Goal: among 13 crystals that contain arsenic, one with a mean nearest-neighbour distance of 2.35 Å, within 0.01 Å. I run LDA in VASP on the candidates one after the other.

The mean atomic mass is already known for every candidate and is listed below.

| candidate | structure | mean atomic mass (u) |
|---|---|---|
| Si5SnAs8 | Pm | 61.3 |
| GaInAs2 | Pmn2_1 | 83.6 |
| Ga5Sb2As2P | R3m | 77.3 |
| CoAs | NiAs type | 66.9 |
| Al2InSb2As | I-4m2 | 81.2 |
| Al2AsP | P-4m2 | 40.0 |
| Sb3As | R3m | 110.1 |
| GaAl3As4 | P-43m | 56.3 |
| Hg2AsCl | R3m | 127.9 |
| GaIn5As5P | Pm | 87.5 |
| In2AsP | Pmn2_1 | 83.9 |
| AlGa5Sb4As2 | C222 | 84.4 |
| AlGa2AsN4 | P-4m2 | 37.2 |

Among crystals that contain arsenic, a higher mean atomic mass has mostly gone with a larger mean nearest-neighbour distance in earlier results, so I let that guide the choice.

1. Candidate 1 is GaIn5As5P. Result: 2.53 Å.
2. That is too high, so next is a crystal with a lower mean atomic mass: CoAs, at 66.9 u. It gives 2.36 Å.

CoAs meets the target with 2.36 Å, after two runs.